### Looking through crystals that contain selenium for a crystal of the right effective electron mass

Here the search is over 12 crystals that contain selenium for an effective electron mass of 0.189 mₑ, allowing 0.008 mₑ. The calculations are done one at a time with GLLB-SC in GPAW. Before these calculations, the structures had been relaxed with a different method, rVV10. The table below lists the band gap of each candidate, as known from earlier calculations.

\begin{tabular}{lrr}
\hline
candidate & structure & band gap (eV) \\
\hline
Ge4Sn2Pb2SeS7 & Cm & 1.823 \\
SnPb3TeSe3 & Pm & 0.562 \\
Ge2SnPbSe3S & Cm & 1.534 \\
Ge3SnTeSe3 & Pm & 0.798 \\
Ge2TeSe & Pmc2\_1 & 1.063 \\
Ge4SeS3 & R3m & 0.912 \\
GeSnBi4Se8 & C2/m & 0.789 \\
Sn3Pb3Te3SeS2 & Cm & 0.742 \\
Sc2Ge2Se5 & P-3m1 & 1.419 \\
Mo4Te7Se & Pm & 1.062 \\
Ge4Se3S & R3m & 0.768 \\
Ga4TeSe3 & P3m1 & 0.779 \\
\hline
\end{tabular}

For crystals that contain selenium, earlier results show that those with a larger band gap mostly have a larger effective electron mass. That helps decide which candidate to try next.

The first candidate, Ge3SnTeSe3, gives 0.296 mₑ. The value is above the target. A crystal with a smaller band gap is needed, so I took SnPb3TeSe3 (band gap of 0.562 eV), and it gives 0.184 mₑ. So this is the one, and the search ends after two runs.